**Searching crystals of space group Pm that contain carbon for a target formation energy**

The runs below search 11 crystals of space group Pm that contain carbon for one with a formation energy of 0.33 eV/atom, within 0.07 eV/atom. Candidates are taken in turn, and each is calculated with PBEsol in VASP 6.6.1.

Earlier calculations give the volume per atom of each candidate, and these values are listed in the following table.

```
candidate    volume per atom (Å³)
In3Tl5C6                   18.076
TaSi3Ge2C2                 15.358
ZnHgSi2B4C2                12.934
Zr2TaNbC2N2                11.463
ZrHf3CN3                   11.686
GeSn2Pb4C                  26.383
ScRh6Se2C2                 13.879
Ta5Nb2WC6                  12.015
Nb3GeSnC3                  16.768
Co3NiC2                     8.893
Si8Ge3C5                   13.338
```

Earlier results for crystals of space group Pm that contain carbon show that those with a larger volume per atom mostly have a higher formation energy, and this guided the choice of candidates.

1. The first candidate is Ta5Nb2WC6, which gives −0.52 eV/atom.
2. To bring the value up, the search turns to Nb3GeSnC3, which has a larger volume per atom of 16.768 Å³. Its result is 0.39 eV/atom.

With this the search ended, since this crystal meets the target of 0.33 eV/atom, after two runs in total.